Among 12 crystals that contain carbon, a crystal with an elastic constant C44 within 6.0 GPa of 118.3 GPa is sought. Each candidate is calculated in turn with SevenNet-l3i5, using SevenNet. The formation energy of each candidate, known from earlier calculations, is listed below.

| candidate | structure | formation energy (eV/atom) |
|---|---|---|
| TiTaVC3 | P3m1 | −0.687 |
| Ti3VCN3 | P4mm | −1.379 |
| Ta4VC5 | R-3m | −0.588 |
| Hf3Nb3Al6C10 | P-3m1 | −0.500 |
| TiTa2Cr2C5 | I4/mmm | −0.315 |
| MgInHC | P4/mmm | 0.525 |
| Hf5CN4 | R-3m | −1.666 |
| Ta4CrC5 | R-3m | −0.458 |
| Ta2Mo2CN | I-4m2 | −0.422 |
| ZrSiC2 | R3m | 0.077 |
| ZrMo3CN3 | P3m1 | −0.548 |
| TiAl2W3C2 | P3m1 | −0.261 |

The choice is guided by earlier results for crystals that contain carbon, in which a higher formation energy mostly coincides with a lower elastic constant C44. The first candidate is Ta2Mo2CN, with an elastic constant C44 of 64.3 GPa. Being below the target, this calls for a lower formation energy. Ta4VC5, at −0.588 eV/atom, gives 202.7 GPa. From a straight line through the two latest results, the target corresponds to a formation energy of roughly −0.487 eV/atom. Among the remaining crystals, Hf3Nb3Al6C10 (−0.500 eV/atom) is closest. Its result is 120.8 GPa. This crystal satisfies the tolerance and is the one looked for, and the search concludes after three runs.